**The volume per atom as a search criterion across crystals that contain nickel**

We look among 11 crystals that contain nickel for one with a volume per atom of 10.007 Å³, within 0.200 Å³. The volume per atom is calculated for one candidate at a time, with PBEsol in VASP. We already know the mean atomic mass of all candidates. The table shows it.

| candidate | mean atomic mass (u) |
|---|---|
| Hf2Ni2Si3Ge (Pm) | 78.91 |
| AlNiCuRh (Pmm2) | 63.03 |
| Ti2ZnNiO6 (R3) | 31.58 |
| CoNiSi (half-Heusler) | 48.57 |
| HfNbNi6 (P-6m2) | 77.94 |
| Al2Ni3Cu2Rh (Fmm2) | 57.51 |
| Fe2CoNi2Pt3 (Cmmm) | 109.16 |
| Rb4NiPtH4 (P4/mmm) | 59.97 |
| Ca2NiMoO6 (Fm-3m) | 33.08 |
| Ni2AgSn2 (P3m1) | 92.54 |
| Zn2NiO3 (Imm2) | 39.57 |

For crystals that contain nickel, mean atomic mass and volume per atom mostly rise together in earlier results. A higher mean atomic mass therefore suggests a larger volume per atom.

The first candidate is Fe2CoNi2Pt3. Its volume per atom comes out at 12.575 Å³.

This is too high, so a crystal with a lower mean atomic mass is next: Ni2AgSn2, with 92.54 u. It gives 16.638 Å³.

Against expectation, Ni2AgSn2 moved the result away from the target. Mean atomic mass is only part of the picture. The search continues. Since the value is too high, we try Zn2NiO3. Its mean atomic mass of 39.57 u is lower. The result is 11.557 Å³.

Too high, so a crystal with a lower mean atomic mass is tried: Ti2ZnNiO6, at 31.58 u, which gives 10.024 Å³.

This crystal is the one sought, and the search stops.